**Searching crystals that contain scandium for a target minimum direct gap**

The aim is to find, among 13 crystals that contain scandium, a crystal whose minimum direct gap is 1.19 eV within 0.10 eV. We use PBE in GPAW and calculate one candidate at a time. Earlier calculations give the formation energy for every candidate, as listed here.

| candidate | structure | formation energy (eV/atom) |
|---|---|---|
| SrScCuS3 | Cmcm | -1.63 |
| ScInN2 | Cmmm | -0.73 |
| YSc3Al2N6 | Cm | -1.47 |
| ScTaPb2O6 | Fm-3m | -2.33 |
| ScAlInN3 | Imm2 | -0.78 |
| ScGaS3 | R3c | -1.18 |
| Sr2ScNbO6 | I4/m | -3.13 |
| Sc2SiGeO7 | Cm | -2.80 |
| Cs2ScInBrCl5 | I4mm | -1.88 |
| LaYSc2O6 | R32 | -3.47 |
| ScAlGaN3 | P3m1 | -0.97 |
| ScAgSe2 | R-3m | -1.04 |
| KScZr2O6 | Amm2 | -3.05 |

In earlier results for crystals that contain scandium, a higher formation energy usually came with a smaller minimum direct gap. The search makes use of this. The first candidate is Sc2SiGeO7, and its minimum direct gap comes out as 4.51 eV. This is too high, so we go to a crystal with a higher formation energy: ScInN2, whose formation energy is -0.73 eV/atom. It gives 1.26 eV. This crystal is the one we were looking for.